**Which of the films that contain selenium reaches a chosen ionisation energy**

Using r2SCAN+D3(BJ) in VASP 6.6.1, we calculate the ionisation energy of 9 films that contain selenium one after the other until one reaches 5.971 eV within 0.030 eV. The geometries rest on PBE, with which we relax each crystal before the calculations reported here.

Previous calculations provide the band gap of all candidates, and the following table summarizes them.

```
candidate          crystal structure                     film  band gap (eV)
Ge5Se4O6(0001)                     –  10 Å, Se at the surface            0.2
Bi2Sb2Te3Se3(010)                 Cm                    8.4 Å            1.3
In2SeS2(100)                      C2                    4.9 Å            1.1
CdHgSeS(11-20)                     –    9 Å, S at the surface            1.4
MgCd4Se5(11-20)                  R3m                    6.5 Å            2.0
BiSb3Te5Se(010)                   Cm                    8.5 Å            1.0
HgCdSe2(11-20)                     –   9 Å, Se at the surface            1.3
Mg2SeS(11-20)                   P3m1                   10.4 Å            3.6
CdHgTeSe(11-20)                    –   9 Å, Te at the surface            1.5
```

Earlier calculations on films that contain selenium reveal a trend: the crystals with a larger band gap mostly show a higher ionisation energy as well. The search follows this trend.

The first candidate is BiSb3Te5Se(010), and its ionisation energy comes out as 5.138 eV.

We are below the target and move to MgCd4Se5(11-20), whose band gap of 2.0 eV is larger. This gives 5.988 eV.

Here the result agrees with the target of 5.971 eV, which identifies this crystal as the one sought.